### Screening crystals that contain iron for a target net spin moment per atom

We screen 13 crystals that contain iron for a net spin moment per atom of 0.83 μB, within 0.07 μB, calculating one candidate after another with LDA in VASP. Each candidate's density of states near the Fermi level, as obtained in earlier calculations, is given in the table.

```
candidate           DOS within 0.2 eV of the Fermi level (states/eV per atom)
MnFeGe (P6_3/mmc)                                                       0.789
Fe3RuPb4 (R3)                                                           1.049
SrZrFe2O6 (P4/mmm)                                                      0.560
BiFeO3 (R3c)                                                            0.712
MnFe3CoNi (P4mm)                                                        1.558
VFe (CsCl type)                                                         1.519
Fe3Ge (P6_3/mmc)                                                        1.384
Fe3CoNiPd (P4mm)                                                        1.101
VAlFeCo (F-43m)                                                         0.997
AlFeBi2O6 (I4/m)                                                        0.478
NdFeAsO (P4/nmm)                                                        2.785
La2AlFeO6 (Fm-3m)                                                       0.435
Mn2FePd3 (Cmmm)                                                         1.147
```

The choice is guided by earlier results for crystals that contain iron: where the density of states near the Fermi level is higher, the net spin moment per atom is mostly larger as well. First, AlFeBi2O6 is calculated: 0.10 μB. This is too low, so a crystal with a higher density of states near the Fermi level is next: Fe3Ge, at 1.384 states/eV per atom. It gives 0.97 μB. A linear estimate from the last two results gives a density of states near the Fermi level of about 1.238 states/eV per atom. The closest remaining candidate, Mn2FePd3 at 1.147 states/eV per atom, yields 1.73 μB. The rule of thumb fails for Mn2FePd3, whose result moved away from the target. So the density of states near the Fermi level alone does not determine the outcome. The search continues. To lower the result, SrZrFe2O6 is chosen for its lower density of states near the Fermi level of 0.560 states/eV per atom. It gives 0.32 μB. Linear estimation from the last two results suggests a density of states near the Fermi level near 0.772 states/eV per atom. Among the remaining crystals, MnFeGe with 0.789 states/eV per atom is closest and gives 0.84 μB. The result is within tolerance, and the search ends with this crystal after five runs.